Task: among 12 crystals that contain hydrogen, find one with a density of 1.51 g/cm³, within 0.09 g/cm³. I compute one candidate at a time, using PET-OMat-S+D3(BJ) in UPET 0.3.1. I already have the mean atomic mass for each candidate. It is listed here:

\begin{tabular}{lrr}
\hline
candidate & structure & mean atomic mass (u) \\
\hline
AlH3O3 & P2\_1/c & 11.14 \\
Ga3P3H2 & R3m & 38.01 \\
K4NiPtH4 & P4/mmm & 41.42 \\
GaInH6N2F6 & Cm & 20.79 \\
LiHO & P4/nmm & 7.98 \\
H3C8NOF2 & P2\_1/c & 11.14 \\
SrCaH4 & P4/mmm & 21.96 \\
ScHS2 & Cmc2\_1 & 27.52 \\
ScH3O3 & P2\_1/c & 13.71 \\
H2S & P4\_2nm & 11.36 \\
K5PH2 & P4/mmm & 28.56 \\
BaReH9 & P6\_3/mmc & 30.24 \\
\hline
\end{tabular}

Previous results for crystals that contain hydrogen link mean atomic mass and density. Those with a higher mean atomic mass mostly have a higher density, and I choose on that basis.

1. I start with ScH3O3. Its density comes out at 2.55 g/cm³.
2. The result is above the target, so the next pick has a lower mean atomic mass. That is LiHO, with 7.98 u, and it gives 1.58 g/cm³.

This crystal meets the target. Done after two runs.